Which biaxial strain in the (100) plane gives Ga2O3 (C2/m) the wanted strain normal to the plane

I looked for the biaxial strain in the (100) plane at which the strain normal to the plane of Ga2O3 (C2/m) comes to −2.293 %, within 0.300 %, using PBEsol in the unnamed code. We can only run the calculations at -2.4, -1.2, +1.2 and +2.4 %.

The first run, at +2.4 %, gives −2.912 %.

The value so far is too low. Since a crystal that is stretched in a plane usually gets thinner across it, the next run was −1.2 %, which gave 1.536 %.

The results at −1.2 % and +2.4 % bracket the target. At +1.2 %, between them, the value is −1.478 %.

There is no setting that meets −2.293 % within the tolerance. The results for the neighbouring settings +1.2 % and +2.4 % lie on either side of it, and neither is close enough. +2.4 % is the closer one, at −2.912 %. Joining the two results with a straight line gives about +1.9 % for the target.